Target maximum zone-centre phonon frequency without LO shift within crystals of space group P6/mmm: candidate search

Which of 12 crystals of space group P6/mmm has a maximum zone-centre phonon frequency without LO shift of 910 cm⁻¹, within 30 cm⁻¹? Candidates are calculated one after another with PBEsol in Quantum ESPRESSO 7.5.

For each candidate, the bulk modulus from previous calculations is shown in the table below.

```json
[
  {"candidate": "NaZn2", "bulk modulus (GPa)": 38.75},
  {"candidate": "YB2", "bulk modulus (GPa)": 172.88},
  {"candidate": "YGa2", "bulk modulus (GPa)": 82.10},
  {"candidate": "SrZn5", "bulk modulus (GPa)": 68.82},
  {"candidate": "TiB2", "bulk modulus (GPa)": 266.08},
  {"candidate": "MnB2", "bulk modulus (GPa)": 282.82},
  {"candidate": "NaAu2", "bulk modulus (GPa)": 85.16},
  {"candidate": "Zr", "bulk modulus (GPa)": 102.01},
  {"candidate": "RbC8", "bulk modulus (GPa)": 103.39},
  {"candidate": "YCu5", "bulk modulus (GPa)": 131.23},
  {"candidate": "Ti", "bulk modulus (GPa)": 120.89},
  {"candidate": "InAg", "bulk modulus (GPa)": 71.46}
]
```

For crystals of space group P6/mmm, earlier calculations indicate that the maximum zone-centre phonon frequency without LO shift is mostly higher where the bulk modulus is higher. Candidates are selected with this in mind.

A maximum zone-centre phonon frequency without LO shift of 288 cm⁻¹ is obtained for YCu5, the first candidate. Since the value is too low, TiB2 is calculated next for its higher bulk modulus of 266.08 GPa. The result is 902 cm⁻¹. The crystal sought is thus identified after two runs.